Target: a lattice parameter b of 10.6871 Å for NiSbS3 (C2/m), within 0.0100 Å. The setting to vary is the pressure. All runs use rVV10 in the unnamed code. The search is limited to 0, 1.5, 3 and 4.5 GPa. Runs cannot be made at any other setting.

A first calculation at 4.5 GPa gives 10.5610 Å. The value so far is too low. It is known that pressure usually shortens the lattice parameters. The next setting is therefore 3 GPa. It gives 10.6241 Å. A linear estimate from the last two runs points to about 1.5 GPa. The closest setting that can be used is 1.5 GPa. The result there is 10.6904 Å. This is within the tolerance. The search ends.

This table repeats each run described above. The rows keep the original order.

| pressure (GPa) | b (Å) |
|---|---|
| 4.5 | 10.5610 |
| 3 | 10.6241 |
| 1.5 | 10.6904 |